**Locating a wanted band gap among crystals of space group Pm-3m that contain bromine**

Among 13 crystals of space group Pm-3m that contain bromine, which one has a band gap of 2.20 eV to within 0.20 eV? I find out by calculating candidates one by one with HSE06@PBE, in GPAW. Before these calculations I relaxed the crystal structures with a different method, PBEsol. Known beforehand is the mean atomic mass of each candidate. It is listed here.

```
candidate  mean atomic mass (u)
Na3AgBr4                   62.1
K4H3Br                     29.9
Ag4Br3Cl                   88.3
K4HBr3                     49.6
Rb3NaBr4                   74.9
Li4Br3Cl                   37.9
Na3LiBr4                   49.4
K4Br3F                     51.9
KAg3Br4                    85.3
K3BrO                      42.6
K4BrF3                     36.7
Na3BrO                     33.0
Li3BrO                     23.3
```

Among crystals of space group Pm-3m that contain bromine, a higher mean atomic mass has mostly gone with a smaller band gap in earlier results. I let this guide which candidate to try. Ag4Br3Cl comes first and gives 1.88 eV. To bring the value up I take KAg3Br4, whose mean atomic mass of 85.3 u is lower. It yields 2.07 eV. This crystal meets the target of 2.20 eV, so the search ends here.